### Screening crystals of space group P-6m2 by density

Goal of this workflow: among 13 crystals of space group P-6m2, find one whose density is within 0.10 g/cm³ of 6.95 g/cm³. The candidates are calculated one at a time in VASP at the PBE level. Each candidate's mean atomic mass is available from the outset and is listed below.

```json
[
  {"candidate": "MnPt2", "mean atomic mass (u)": 148.37},
  {"candidate": "CaAs2O5", "mean atomic mass (u)": 33.74},
  {"candidate": "K2TaO3", "mean atomic mass (u)": 51.19},
  {"candidate": "In2Te2O", "mean atomic mass (u)": 100.17},
  {"candidate": "TaPtGe4", "mean atomic mass (u)": 111.09},
  {"candidate": "InReS4", "mean atomic mass (u)": 71.55},
  {"candidate": "BaCd3Se4", "mean atomic mass (u)": 98.81},
  {"candidate": "Be2CN", "mean atomic mass (u)": 11.01},
  {"candidate": "MgCdO", "mean atomic mass (u)": 50.90},
  {"candidate": "ZrSi7", "mean atomic mass (u)": 35.98},
  {"candidate": "ZnH2", "mean atomic mass (u)": 22.47},
  {"candidate": "Zr3S2", "mean atomic mass (u)": 67.56},
  {"candidate": "B5As2", "mean atomic mass (u)": 29.13}
]
```

Among crystals of space group P-6m2, a higher mean atomic mass has mostly gone with a higher density in earlier results, and the search uses this to choose candidates.

For Zr3S2, the first candidate, we get 5.66 g/cm³. The result is below the target. Next is BaCd3Se4, whose mean atomic mass is higher at 98.81 u, and it comes out at 5.75 g/cm³. We need to go up, so we try TaPtGe4, whose mean atomic mass of 111.09 u is higher. The calculation gives 6.92 g/cm³. Since the value is within the tolerance, this is the crystal the search was meant to find.